Among 14 crystals of space group Imm2, we look for one with a Debye temperature of 205 K, to within 10 K. Calculations use MACE-MPA-0 in MACE, one candidate per run. From earlier calculations, the mean nearest-neighbour distance of each candidate is already known:

| candidate | mean nearest-neighbour distance (Å) |
|---|---|
| AlCuAg | 2.61 |
| HfTi2NbO8 | 1.96 |
| NbRhIr2O8 | 2.00 |
| TiNbP2 | 2.49 |
| TiMo3N2 | 2.10 |
| Ti3Al3CoIr2Ru3 | 2.60 |
| Co3PdRuSi10 | 2.33 |
| GaIn2AsN2 | 2.13 |
| ZrNbCrN3 | 2.14 |
| GaIn4AsP4 | 2.55 |
| Zn7SeS6 | 2.37 |
| In3Ag2Au3Pd4 | 2.86 |
| HfTaWC3 | 2.23 |
| Mg2SiH2O5 | 1.47 |

The choice is guided by earlier results for crystals of space group Imm2, where a larger mean nearest-neighbour distance mostly went along with a lower Debye temperature.

The first candidate is Ti3Al3CoIr2Ru3, with a Debye temperature of 478 K.

The last value is too high. A larger mean nearest-neighbour distance points to In3Ag2Au3Pd4, at 2.86 Å, which gives 199 K.

This is the crystal we were looking for, so the search ends here.